For ScAl3 (Cu3Au type), we look for the pressure that brings the volume per atom to 14.902 Å³, to within 0.100 Å³, using PBEsol calculations in VASP. The available settings are limited to 0, 5, 10, 15 and 20 GPa.

First up is 0 GPa, giving 16.889 Å³. So far the result is too high, and pressure lowers the volume per atom. That points to 10 GPa, and the run there gives 15.426 Å³. A linear estimate from the last two runs points to about 13.6 GPa. The closest setting we can use is 15 GPa, and it gives 14.881 Å³. That is within tolerance of the target, so the search stops here after three runs.